Identification of a crystal with a specified transverse speed of sound among crystals that contain antimony

Among 11 crystals that contain antimony, the one with a transverse speed of sound of 1.473 km/s, within 0.060 km/s, is sought. The transverse speed of sound is calculated with SevenNet-l3i5 in SevenNet for one candidate at a time. Below, each candidate is listed with its mean nearest-neighbour distance from earlier calculations.

| candidate | structure | mean nearest-neighbour distance (Å) |
|---|---|---|
| Ba6Na2BiSbO12 | R-3 | 2.2969 |
| Al3InSb3As | R3m | 2.6505 |
| TaSbO5 | Amm2 | 1.9434 |
| InSb | wurtzite | 2.8737 |
| TaSbO5 | P1 | 1.9453 |
| Li2NbSbO6 | P4/m | 2.0689 |
| Sr4Sb2O | I4/mmm | 2.8636 |
| AlGa3In2Sb3As3 | P1 | 2.5920 |
| Pb2SbAs3O12 | P312 | 1.9663 |
| Ni3Sn2Sb | P6/mmm | 2.6519 |
| HfSnPb4Sb2O13 | Cm | 2.0960 |

In earlier results for crystals that contain antimony, the transverse speed of sound is mostly lower when the mean nearest-neighbour distance is larger. The selection of candidates is based on this.

1. As the first candidate, AlGa3In2Sb3As3 is calculated, and its transverse speed of sound comes out as 2.023 km/s.
2. The last result exceeds the target. A candidate with a larger mean nearest-neighbour distance is therefore calculated: Sr4Sb2O (2.8636 Å), which yields 1.990 km/s.
3. A larger mean nearest-neighbour distance is sought in the next candidate because the last result lies above the target. This leads to InSb, with 2.8737 Å, which gives 1.450 km/s.

The target is thereby met within the tolerance, and this crystal is taken as the one looked for.